For In2AsP (R3m), the strain normal to the plane is to reach −1.250 %, within 0.100 %. The biaxial strain in the (0001) plane needed for this is found with PBE calculations in VASP. The available runs are limited to -2.4, -1.2, +1.2 and +2.4 %.

The first run, at −1.2 %, gives 0.680 %. So far the value is too high. It is known that a crystal that is stretched in a plane usually gets thinner across it. The search therefore moves to +1.2 %, which gives −0.674 %. A straight line through the last two points crosses the target at about +2.2 %. The run at +2.4 %, the nearest setting, gives −1.309 %. This is within the tolerance. The search ends here.